At what pressure does CaO (rock salt) reach a lattice parameter a of 4.7109 Å, to within 0.0070 Å? To find out, we run r2SCAN calculations in VASP at several settings. Calculations are possible at 0, 4, 8 and 12 GPa, and at no other settings.

To begin, we calculate at 0 GPa. The result is 4.8092 Å.

The result so far is too high. Since pressure usually shortens the lattice parameters, the next run moves to 4 GPa, which gives 4.7584 Å.

Going by a straight line through the two latest results, the target should be at roughly 7.7 GPa. So we take 8 GPa, the nearest available, and obtain 4.7140 Å.

This meets the target within the tolerance. The search took three runs in total.